# Finding the share of Rh replaced by Ni at which Rh (fcc) has the required volume per atom

This section looks for the share of Rh replaced by Ni at which the volume per atom of Rh (fcc) is 11.838 Å³, within 0.200 Å³. All runs use SevenNet-0 in SevenNet 0.13.0. The accessible settings are limited to 0, 25, 50, 75 and 100 %, and no intermediate values can be run.

A first run at 0 % yields 14.256 Å³.

With the first run at the end of the available range and its result too high, all remaining candidates lie on one side. 50 % is tried next and gives 12.760 Å³.

Next, a linear estimate through the last two runs gives about 81 %, so the run is made at 75 %, the nearest available. It gives 11.799 Å³.

This meets the target of 11.838 Å³ within the tolerance, and no further runs are needed after three runs.

Below, each run described above appears in the sequence in which it was performed.

| share replaced (%) | volume per atom (Å³) |
|---|---|
| 0 | 14.256 |
| 50 | 12.760 |
| 75 | 11.799 |